## Looking through crystals of the Cu3Au type for a wanted Fermi velocity

The task is to pick out, from 9 crystals of the Cu3Au type, a crystal whose Fermi velocity is 5.583 ×10⁵ m/s within 0.100 ×10⁵ m/s. Candidates are run one after another with PBEsol in Quantum ESPRESSO. The candidates and their volumes per atom, known from earlier runs:

| candidate | volume per atom (Å³) |
|---|---|
| ZrRh3 | 14.89 |
| TaCd3 | 18.77 |
| NbMo3 | 16.15 |
| MnPd3 | 14.34 |
| CaTl3 | 26.84 |
| MnAl3 | 13.88 |
| NbZn3 | 14.50 |
| LaSn3 | 26.47 |
| HfRu3 | 14.82 |

Guide for the search: among crystals of the Cu3Au type, the volume per atom and the Fermi velocity have mostly risen together in earlier results, a larger volume per atom going with a higher Fermi velocity.

1. For HfRu3, taken first, the calculated Fermi velocity is 4.505 ×10⁵ m/s.
2. Since the last result is too low, tried TaCd3 (a larger volume per atom, 18.77 Å³) and got 5.529 ×10⁵ m/s.

This crystal meets the target of 5.583 ×10⁵ m/s. Search ended after two runs.